The question was which pressure brings the volume per atom of Ga6InAs7 (R3m) to 22.2 Å³, give or take 0.1 Å³. I answered it with PBEsol runs in VASP. The calculations can only be done at 0, 2, 4, 6 and 8 GPa, so those are the values to pick from.

First I tried 0 GPa. The result was 23.5 Å³. The value so far is too high. We know that pressure lowers the volume per atom. So I tried 2 GPa next. It gives 22.8 Å³. A straight line through the last two runs reaches the target at about 3.7 GPa. The nearest available setting is 4 GPa. It gave 22.2 Å³. This lies within the tolerance of the target. The search took three runs.